The task is to find the biaxial strain in the (0001) plane at which Zr3Hf2N5 (R-3m) has a strain normal to the plane of -1.1 %, to within 0.3 %. The answer is sought through PET-MAD-S 1.6 calculations in UPET. Only the settings -3, -1.5, +1.5 and +3 % may be used for the runs.

A first run at -3 % gives 2.8 %. The value so far is too high. Since a crystal that is stretched in a plane usually gets thinner across it, the next setting is +1.5 %, which gives -1.3 %. That result lies within the tolerance, and the search is complete.